**Target minimum direct gap in crystals that contain molybdenum**

Among 14 crystals that contain molybdenum, the target is a minimum direct gap of 0.911 eV to within 0.020 eV. Calculations use PBE+D3(BJ) in GPAW and treat one candidate at a time. Earlier calculations give the formation energy of each candidate, listed below.

| candidate | structure | formation energy (eV/atom) |
|---|---|---|
| MoGeN2F4 | Amm2 | -1.4401 |
| WMoTe4 | C2/m | -0.1845 |
| Mo3Te2S4 | Cm | -0.7510 |
| WMoS4 | P-3m1 | -0.9917 |
| WMo3Se8 | Pmm2 | -0.6542 |
| WMoTe2Se2 | P3m1 | -0.3777 |
| MoTeSe | P6_3mc | -0.4660 |
| WMo3S8 | Pmm2 | -1.0064 |
| WMoS4 | P-6m2 | -0.9917 |
| W2Mo2Se7S | Pm | -0.6712 |
| MoSe2 | P6_3/mmc | -0.6836 |
| WMo3Se4S4 | R3m | -0.8276 |
| WMo2Se6 | Cm | -0.6431 |
| Mo2TeSe3 | Cm | -0.5736 |

Earlier results show a trend for crystals that contain molybdenum. Those whose formation energy is higher mostly have a smaller minimum direct gap, and this guides the selection.

1. For WMo3S8, the first candidate, the minimum direct gap comes out at 1.404 eV.
2. To bring the value down, WMo3Se8 is chosen for its higher formation energy of -0.6542 eV/atom. It yields 1.036 eV.
3. Linear estimate from the last two results: a formation energy of about -0.5346 eV/atom. Nearest remaining candidate: Mo2TeSe3 (-0.5736 eV/atom). Result: 1.062 eV.
4. Against expectation, Mo2TeSe3 moves the result away from the target. The formation energy is therefore not the only factor, and further candidates follow. Since the value is above the target, the next candidate has a higher formation energy: MoTeSe at -0.4660 eV/atom, giving 1.293 eV.
5. For MoTeSe, the rule of thumb fails: the result moved away from the target. The formation energy alone does not settle the matter, so the search goes on. To bring the value down, WMoTe4 is chosen for its higher formation energy of -0.1845 eV/atom. It yields 0.906 eV.

This is the crystal the search was looking for.